## Volume per atom of Cr2Al (I4/mmm) as a function of strain along [100] under uniaxial stress, and where it meets the target

Using r2SCAN in the unnamed code, I looked for the strain along [100] under uniaxial stress that brings the volume per atom of Cr2Al (I4/mmm) to 12.294 Å³, to within 0.010 Å³. I should say that runs are possible at -2, -1, 0, +1 and +2 % and at nothing in between.

The first run was at 0 %, with a result of 12.351 Å³.

The value so far is too high. Since stretching a crystal usually gives it more volume, the next setting belongs on the side that corrects this, so I tried -2 %, which gives 12.234 Å³.

The linear estimate from the two latest runs is about -1.0 %. At -1 %, the nearest setting available, the result was 12.293 Å³.

That meets the target within the tolerance, so there was no need to go further. In all, the search used three runs.